### Finding the isotropic strain that gives ZnS (wurtzite) a chosen volume per atom

Which isotropic strain gives ZnS (wurtzite) a volume per atom of 18.03 Å³? A deviation of up to 0.02 Å³ is accepted. The volume per atom is calculated with r2SCAN in the unnamed code. The choice of setting is limited to -2.71, -2.62, -1.69, -1.24 and 0 %.

A first calculation at 0 % gives 19.59 Å³. So far the result is too high. We know that a stretched lattice has more volume per atom. That points to −1.69 %, which gives 18.61 Å³.

A straight line through the last two results points to −2.690 %. The nearest setting we can use is −2.71 %. It gives 18.04 Å³. This meets the target, 18.03 Å³, within the tolerance. The search took three runs.